I wanted to find the share of Cs replaced by Rb at which the lattice parameter b of CsGaS2 (C2/c) reaches 12.123 Å, within 0.040 Å, using PBE+D3 calculations in SIESTA. Only the settings 0, 25, 50, 75 and 100 % are open to me for calculations.

At 75 %, the first result was 11.689 Å. The value is below the target. To find the direction, I tried 25 %, which gave 12.106 Å. The result lies within the tolerance of the target, so no further runs are needed.